This search concerns Zr4HfTiN6 (Cm): which share of N replaced by Se gives a distance to the site's neighbours of 2.51 Å, within 0.01 Å? Each run is a PET-MAD-S 1.6 calculation in UPET. The settings available for the runs are 0, 5.56, 8.33 and 16.67 %, and no others.

The search opens with a run at 0 %, which gives 2.28 Å.
The value from the first run, made at the extreme setting, is too low. With only one direction left, we take 5.56 % next. The result is 2.48 Å.
This moved in the right direction, though not far enough. The next run is further on, at 16.67 %, and gives 2.57 Å.
From the last two runs, a linear estimate points to 9.3 %. Rounding to the nearest available setting, we run at 8.33 % and obtain 2.51 Å.
That result is close enough to the target of 2.51 Å, and we stop after four runs.